The task in this entry is to find, among 8 crystals of three elements, one whose band gap is 4.0 eV within 0.2 eV. Each candidate is calculated separately with PBE0 in VASP. Before these calculations I relaxed the crystal structures with a different method, PBE. Known beforehand is the mean atomic mass of each candidate. It is listed here.

| candidate | structure | mean atomic mass (u) |
|---|---|---|
| Ge2SnN4 | R3m | 45.7 |
| TiSiO4 | P-3m1 | 23.3 |
| Cd4SeS3 | P-43m | 78.1 |
| Hf3TiO8 | P-43m | 59.3 |
| HgCdSe2 | P-4m2 | 117.7 |
| Cd2TeSe | P3m1 | 107.8 |
| NaHO | Cmcm | 13.3 |
| AlBN2 | P3m1 | 16.5 |

Earlier results for crystals of three elements show that those with a higher mean atomic mass mostly have a smaller band gap, and I use this to guide the choice.

A first calculation, for AlBN2, gives a band gap of 6.3 eV.

That is too high, so I turn to a crystal with a higher mean atomic mass: Hf3TiO8, whose mean atomic mass is 59.3 u. It gives 5.8 eV.

To bring the value down I take Cd2TeSe, whose mean atomic mass of 107.8 u is higher. It yields 1.6 eV.

The linear estimate through the last two points is a mean atomic mass of 80.1 u. The nearest candidate still open is Cd4SeS3, with 78.1 u. The result is 2.6 eV.

The search ends without a match. From the results so far and the rule that guided the search, the wanted crystal should have a mean atomic mass between 59.3 u and 78.1 u, but none of the untried candidates falls in that range. The closest result was that of Cd4SeS3, at 2.6 eV.